The target is a volume per atom of 21.988 Å³ for LaTaP2Cl2 (R-3m), with a tolerance of 0.090 Å³. The setting varied is pressure, and each point is calculated with r2SCAN in the unnamed code. Only 0, 2, 4 and 6 GPa can be used as settings for the runs.

Starting from 2 GPa gives 22.570 Å³. The current value is too high. It is known that pressure lowers the volume per atom. Accordingly, 6 GPa comes next and yields 21.413 Å³. A linear estimate from the last two points gives about 4.0 GPa. The closest setting available, 4 GPa, gives 21.968 Å³. With the result this close to 21.988 Å³, within the tolerance, no further runs are needed. The search took three runs.